Searching crystals that contain germanium for a wanted band gap

We're looking through 14 crystals that contain germanium for a band gap of 2.24 eV, with a tolerance of 0.10 eV. The band gap of each candidate is calculated with r2SCAN in the unnamed code as we go.

Earlier calculations have the mean nearest-neighbour distance for all the candidates, listed below.

| candidate | structure | mean nearest-neighbour distance (Å) |
|---|---|---|
| Cd2Ge2As3P | C2 | 2.438 |
| TiSi2Ge3N8 | Pm | 1.782 |
| Si4GeSnN8 | Pm | 1.755 |
| SrGeS3 | R32 | 2.537 |
| Si3Ge3N8 | Cc | 1.751 |
| SrPd2Ge2 | I4/mmm | 2.696 |
| Ca4MgGe4Pb3 | P-43m | 3.020 |
| GeSnC6 | P-42m | 1.768 |
| SiGe | Amm2 | 2.393 |
| Al2Ga2GeSb2Te | C2 | 2.537 |
| Ta2NbSi2Ge4 | C222 | 2.606 |
| Ge3Se4O2 | P1 | 2.040 |
| Si4Ge4SnPbC2 | Cm | 2.228 |
| VSiGe | F222 | 2.500 |

We can lean on earlier results here. For crystals that contain germanium, a larger mean nearest-neighbour distance mostly comes with a smaller band gap.

The search opens with VSiGe, with a band gap of 0.00 eV. The result lies below the target. The next candidate therefore has a smaller mean nearest-neighbour distance, namely TiSi2Ge3N8 at 1.782 Å, and gives 2.49 eV. The value is too high. A crystal with a larger mean nearest-neighbour distance is taken next, Ge3Se4O2 (2.040 Å), and gives 1.66 eV. Between 1.782 Å and 2.040 Å: that's the mean nearest-neighbour distance the wanted crystal should have, judging by the results and the rule we followed. Unfortunately, none of the untried candidates has a mean nearest-neighbour distance in that interval, so there's nothing left to pick. Of the three runs we made, the one that got nearest was for TiSi2Ge3N8, at 2.49 eV.